# Searching films with (10-10) faces for a given ionisation energy

Which of these 9 films with (10-10) faces reaches an ionisation energy of 4.6 eV, within 0.1 eV? Candidates are calculated singly with r2SCAN in GPAW. The geometries come from an earlier relaxation with another method, PBEsol.

Start from band gap, known for each candidate from earlier calculations.

```
candidate       crystal structure                     film  band gap (eV)
Li3N(10-10)                P6/mmm                   15.6 Å          1.199
ZnS(10-10)               wurtzite                   13.1 Å          2.838
Sn(10-10)                P6_3/mmc         11.9 Å, H-capped          0.592
SiC(10-10)                 P6_3mc         10.7 Å, H-capped          2.991
Li2HfF6(10-10)              P-31m                   12.9 Å          8.356
ZnTe(10-10)                     –   7 Å, Te at the surface          2.250
AlN(10-10)               wurtzite                   16.2 Å          3.288
CdSe(10-10)                     –  11 Å, Se at the surface          1.559
Zn2TeSe(10-10)                  –   7 Å, Se at the surface          2.410
```

Guide: in earlier results for films with (10-10) faces, the ionisation energy is mostly higher where the band gap is larger. The first candidate is CdSe(10-10), with an ionisation energy of 5.9 eV. The result is above the target, so we move to a smaller band gap and take Sn(10-10), at 0.592 eV. Result: 4.6 eV. This crystal meets the tolerance and ends the search.